# Search over biaxial strain in the (001) plane for a target volume per atom in Ti4Nb4C5 (Cm)

The aim is to determine the biaxial strain in the (001) plane for which Ti4Nb4C5 (Cm) attains a volume per atom of 13.08 Å³, within a tolerance of 0.03 Å³. The calculations are carried out in VASP with PBEsol. Calculations are available only at the following settings: 0, +1.2, +2.4 and +3.6 %.

Starting at 0 %, the value obtained is 12.54 Å³. So far the result is too low. It is known that stretching a crystal usually gives it more volume. The search therefore moves to +1.2 %, which yields 12.72 Å³. From the last two runs, a linear estimate puts the target at about +3.6 %. Of the settings available, +3.6 % lies closest, and there the result is 13.10 Å³. The result is within the tolerance, so no further run is needed. In total, three runs were made.